To find the share of In replaced by Ga that brings the maximum zone-centre vibration frequency of InP (zinc blende) to 335.6 cm⁻¹ (within 2.0 cm⁻¹), I ran a series of r2SCAN calculations with the unnamed code. The settings available are 0, 25, 50, 75 and 100 %. No other values can be run.

At 50 % the result is 350.0 cm⁻¹. Too high, but a single run doesn't show the trend. A second run at 100 % gives 368.9 cm⁻¹.

The change went the wrong way, so the next setting is 0 %, on the other side, giving 323.6 cm⁻¹. A linear estimate from the last two runs says about 26 %. So the next run is at 25 %, the nearest available, giving 334.9 cm⁻¹. The result is within the tolerance around the target, which ends the search after four runs.